## Matching a wanted minimum direct gap across films with (001) faces

We search 11 films with (001) faces for a minimum direct gap of 2.554 eV, allowing 0.200 eV. One candidate at a time is calculated with HSE06 in the unnamed code. Earlier calculations give the mean nearest-neighbour distance of each candidate:

```
candidate      crystal structure    film  mean nearest-neighbour distance (Å)
SrGeF6(001)                Fm-3m  12.6 Å                               1.8673
ScVO4(001)                I4_1/a  13.2 Å                               1.7773
Sr5TeSe4(001)               I4/m  12.6 Å                               3.1132
Bi2SO2(001)                 Pnnm   5.7 Å                               2.2345
GaBiO3(001)                 Pcca   5.0 Å                               2.0277
LaAs2(001)                P2_1/c  15.2 Å                               2.6663
BaTiS4(001)                 C2/c  13.9 Å                               2.3105
TaGaO4(001)                 P2/c   5.0 Å                               1.8532
Sr2NF(001)                 Fd-3m   7.9 Å                               2.5462
BaMoO4(001)               I4_1/a   6.3 Å                               1.9141
NbGaO4(001)                 P2/c   4.9 Å                               1.8456
```

Earlier results for films with (001) faces show that those with a larger mean nearest-neighbour distance mostly have a smaller minimum direct gap. This guides the choice of the next candidate. Starting with LaAs2(001), the minimum direct gap comes out as 0.818 eV. Below the target: the next choice is BaTiS4(001), with a smaller mean nearest-neighbour distance of 2.3105 Å, giving 2.421 eV. Its value matches the target of 2.554 eV within the tolerance, so this is the crystal we were looking for.